Finding the share of N replaced by B that gives Sr2N (R-3m) a chosen density of states near the Fermi level

We want to know at which share of N replaced by B the density of states near the Fermi level of Sr2N (R-3m) comes to 0.46 states/eV per atom, allowing a deviation of 0.02 states/eV per atom. Calculations with PBEsol in VASP give the answer. Keep in mind that the settings are fixed in advance. Only 0, 8.33, 14.29 and 25 % can be used.

At 25 %, the first run gives a value of 0.67 states/eV per atom. The first run used a setting at one end of the range, and its value came out too high. Only settings on one side remain, so the next run uses 8.33 %. It gives 0.45 states/eV per atom. With this result close enough to 0.46 states/eV per atom, the search ends after two runs. For exactly 0.46 states/eV per atom, interpolation between the runs gives a setting of about 9.09 %.